For Ba2AgSi3 (Fddd), the strain along [001] under uniaxial stress was sought at which the calculated transverse strain equals 0.443 % within 0.040 %. All runs used PBE in VASP 6.6.1. At -2.4, -1.2, +1.2 and +2.4 %, and at no other setting, runs could be performed.

The first run, at +1.2 %, gives -0.190 %. The value obtained so far is too low. Since a crystal that is stretched in one direction usually shrinks across it, the next run uses -2.4 %, which gives 0.435 %. With this value inside the tolerance, the search is complete.